### IrBi2 (P2_1/c): determination of the thickness of a film with (010) faces that yields a specified mean nearest-neighbour distance

The target is a mean nearest-neighbour distance of 2.6455 Å ± 0.0040 Å for IrBi2 (P2_1/c). The thickness of a film with (010) faces is varied, and each setting is evaluated with PET-OMat-S in UPET. The runs are restricted to the settings 3.4, 6.8, 10.2 and 13.6 Å.

At 6.8 Å, the first calculation yielded 2.6957 Å. As the result lies above the target and the trend is not yet known, a second point was calculated at 13.6 Å, with the result 2.7163 Å. This moved away from the target. The direction was therefore reversed, and 3.4 Å gave 2.6445 Å. The target of 2.6455 Å is thereby met within the tolerance, and the search was stopped.